# On the strain along [0001] under uniaxial stress needed for a given density in AlB2AsP2 (P3m1)

At which strain along [0001] under uniaxial stress does the density of AlB2AsP2 (P3m1) reach 3.374 g/cm³, within 0.006 g/cm³? Calculations with PBE+D3 in CP2K 2026.2 answer this. Runs could be performed at -1.2, 0, +1.2 and +2.4 % and at no other settings.

Starting at −1.2 %, the value obtained is 3.417 g/cm³. The value so far was too high. Since stretching a crystal usually lowers its density, the next run moved to +1.2 %, which gave 3.362 g/cm³.

The runs at −1.2 % and +1.2 % lie on either side of the target. At 0 %, between them, the value is 3.390 g/cm³. No setting met the target. The neighbouring settings 0 % and +1.2 % bracket the target of 3.374 g/cm³, but neither result falls within the tolerance. The closer of the two is +1.2 %, with 3.362 g/cm³, and a straight line between the two results reaches the target at about +0.7 %.

All of the runs just described appear in the table below, arranged in the order they were performed.

```
strain (%)	density (g/cm³)
-1.2	3.417
1.2	3.362
0	3.390
```